Using PBEsol in the unnamed code, we calculate the estimated Vickers hardness of 12 crystals that contain gallium one by one until one comes within 0.3 GPa of 7.1 GPa.

The table below lists the volume per atom for each candidate, as found in earlier calculations.

```
candidate,structure,volume per atom (Å³)
Ga3In5Sb8,I-4m2,32.3
Al3GaIn2N6,P3m1,12.2
GaIn3As3P,Amm2,26.1
AlGaIn2As3P,Cm,24.6
AlGa2AsN2,C222_1,14.2
Al2Ga4Sb3P3,P3m1,24.4
AlGa4P5,I-4m2,20.2
Ga2SbAs,P3m1,25.6
Al4GaN5,I-4,10.7
Al2GaAsP2,Cm,21.1
AlGa2In3As2P4,Cm,23.5
Ga2InN3,I-4m2,12.6
```

Earlier results for crystals that contain gallium show that those with a larger volume per atom mostly have a lower estimated Vickers hardness. We use that to pick the next candidate. Our first calculation is for AlGaIn2As3P. The result is 5.2 GPa. Since that falls short, we go for a smaller volume per atom. Al2GaAsP2, with a volume per atom of 21.1 Å³, gives 6.9 GPa. The result falls inside the tolerance, so this crystal is the one we were after.